Question: at which shear strain between [11-20] and [1-100] does the Fermi velocity of MoN (NiAs type) reach 6.62 ×10⁵ m/s, within 0.01 ×10⁵ m/s? Answered with WC calculations in FLEUR. Geometry relaxation was done separately, with r2SCAN. Only the settings 0, +1.8, +3.6 and +5.4 % are open for runs.

Run 1 at 0 % yields 6.90 ×10⁵ m/s. First run at an extreme setting: the value is too high. All remaining settings lie on one side of it. Next is +3.6 %, with a result of 6.76 ×10⁵ m/s. Continuing in the same direction to +5.4 % gives 6.61 ×10⁵ m/s. That lies close enough to the target of 6.62 ×10⁵ m/s, and the search stops here after three runs.

The full set of runs follows, in order of execution.

```
strain (%)  mean Fermi velocity (×10⁵ m/s)
0                                     6.90
3.6                                   6.76
5.4                                   6.61
```